# Finding a crystal with a specified maximum zone-centre phonon frequency without LO shift among crystals that contain sodium

We ask which of 16 crystals that contain sodium has a maximum zone-centre phonon frequency without LO shift of 257 cm⁻¹, within 4 cm⁻¹. We compute the maximum zone-centre phonon frequency without LO shift for one candidate at a time with optB88-vdW in SIESTA. Known values of the volume per atom, from earlier calculations, are listed for each candidate in the table.

```
candidate	structure	volume per atom (Å³)
NaCu2	cubic Laves	15.5
Na3As	Fm-3m	22.6
NaYAsBr	P4/mmm	25.3
NaSrSb	half-Heusler	36.5
NaSrAs	half-Heusler	30.9
Na3Bi	P6_3/mmc	31.0
Na3Sb	P6_3/mmc	29.4
Na2CuCl3	P-3m1	20.3
NaInBr4	P3m1	29.1
Na2Te	antifluorite	32.2
NaSb	P4/mmm	26.6
NaBi	P4/mmm	29.1
Na2Zn	I4/mcm	25.2
NaAs	P4/mmm	20.8
NaSrP	half-Heusler	28.9
NaPb	P4/mmm	28.7
```

Previous results on crystals that contain sodium indicate that the maximum zone-centre phonon frequency without LO shift is mostly lower where the volume per atom is larger. The search relies on this trend.

Na3Sb is calculated first. The result is 200 cm⁻¹.

The value lies below the target, so we move to a smaller volume per atom. NaAs has 20.8 Å³ and gives 223 cm⁻¹.

This falls short of the target. The next candidate has a smaller volume per atom. We choose NaCu2, with 15.5 Å³, which yields 260 cm⁻¹.

The target, 257 cm⁻¹, is thus met by this crystal. In total the search took three runs.